For Si2GeSn (R3m), which strain along [11-20] under uniaxial stress brings the volume per atom to 24.470 Å³? We accept a result within 0.008 Å³. Calculations are done with GFN1-xTB, using tblite 0.8.0. The setting is limited to a fixed set. It can take -1.5, -1, -0.5 and 0 %, and nothing in between.

At −1.5 %, the first run gives 24.417 Å³. We try −1 % next, because the value is too low and stretching a crystal usually gives it more volume. The run gives 24.473 Å³. The tolerance is met, and no further run is needed. To hit 24.470 Å³ exactly, the setting would be about −1.027 %. This is an interpolation between the runs.